For Mg7Zn (P-6m2), the strain along [1-100] under uniaxial stress required to bring the uniaxial stress to 0.11 GPa, within 0.03 GPa, was established by a series of SevenNet-0 calculations with SevenNet 0.13.0. No runs are possible at settings other than -1, -0.5, +0.5 and +1 %.

The search was started at +1 %, where 0.24 GPa was found. The value obtained so far was too high. Since more stretching needs more tensile stress, the search moved to −0.5 %, which gave −0.13 GPa. A linear estimate from the previous two runs suggests +0.47 %. Accordingly, +0.5 % was chosen as the nearest available setting, yielding 0.12 GPa. The target is thus reached at +0.5 %, with 0.12 GPa, after three runs in total.